The aim is to find the pressure at which the volume per atom of Mg2Si (antifluorite) reaches 19.294 Å³, within 0.090 Å³. Calculations with PBEsol in VASP 6.6.1 are used to answer this. Only the settings 0, 2, 4 and 6 GPa were available for the runs.

A first calculation at 0 GPa returns 21.082 Å³.

At this point the result is too high. It is known that pressure lowers the volume per atom. This points the search toward 4 GPa, where the value is 19.810 Å³.

A straight line through the last two runs reaches the target at about 5.6 GPa. The nearest available setting is 6 GPa, which gives 19.297 Å³.

That value is close enough to the target of 19.294 Å³, and no further runs are needed.